### On the choice of biaxial strain in its plane for a specified electron affinity in MoSeS (single layer)

Calculations with PBE0@PBE, carried out in GPAW 26.7.0, are used to find the biaxial strain in its plane at which MoSeS (single layer) has an electron affinity of 3.369 eV, to within 0.030 eV. The structures used here are those obtained earlier by relaxation with r2SCAN. At settings other than -2, -1, 0, +1 and +2 %, no runs could be done.

The first run, at 0 %, gives 3.423 eV.

Being too high, the result calls for a change of setting whose direction is not yet known. The run at -1 % gives 3.280 eV. Between the adjacent settings -1 % and 0 % the result passes the target of 3.369 eV without either value lying within the tolerance. The nearest result is that of 0 %, 3.423 eV. Interpolating linearly, the target would be reached at about -0.4 %.